The task: find, among 11 crystals of space group C2/m, a crystal whose minimum direct gap equals 2.938 eV to within 0.100 eV. r2SCAN+rVV10 calculations in VASP 6.6.1 handle one candidate at a time. The structures come from a prior relaxation with PBE+D3(BJ). The table below lists the known mean atomic mass of each candidate.

```
candidate,mean atomic mass (u)
YI3,117
Zn3Bi2S2Cl8,64
Sb2Se3,96
Bi4Te4SeS,146
AgPH2O2,29
WMoS4,68
BiSbSe3,114
Hg3Bi2S2Cl8,91
HfSnS4,71
LiPH2O2,12
Cd3Bi2S2Cl8,74
```

Earlier results on crystals of space group C2/m guide the search. In that group, crystals whose mean atomic mass is higher mostly have a smaller minimum direct gap. The first candidate is WMoS4, and its minimum direct gap comes out as 1.691 eV. We need a lower mean atomic mass and take AgPH2O2, with 29 u. It returns 2.966 eV. This meets the target 2.938 eV, so this crystal is the one we look for. The search ends after two runs.